At which share of Cd replaced by Hg does the band gap of Cd2PbTe2Se (Cm) reach 1.1 eV, within 0.1 eV? This question is answered by calculations with r2SCAN in VASP 6.6.1. Each run must use one of the following settings: 0, 25, 50, 75 and 100 %.

The first run, at 0 %, gives 1.4 eV. An initial value above the target, obtained at the limit of the range, left settings on only one side to try. Next was 50 %: 0.9 eV. According to a straight line through the last two points, the target lies at roughly 30 %. At 25 %, the nearest available setting, the value is 1.1 eV. This result lies within the tolerance of the target, and the search ends here.